For BaCuF4 (Cmc2_1), we look for the biaxial strain in the (001) plane that gives a mean nearest-neighbour distance of 2.1254 Å, to within 0.0009 Å. Each run is a MACE-MPA-0+D3(BJ) calculation in MACE 0.3.16. We can carry out runs at -1.5, 0, +1.5 and +3 % and at no other settings.

The search opens with a run at 0 %, which gives 2.1137 Å. So far the value is too low. Physics gives a clear hint here: stretching a crystal usually moves its atoms apart. Following that hint, we move to +1.5 % and obtain 2.1192 Å. The last two points, joined by a straight line, reach the target at about +3.2 %. At +3 %, the nearest setting, the result is 2.1252 Å. This is within the tolerance, and the search ends here after three runs.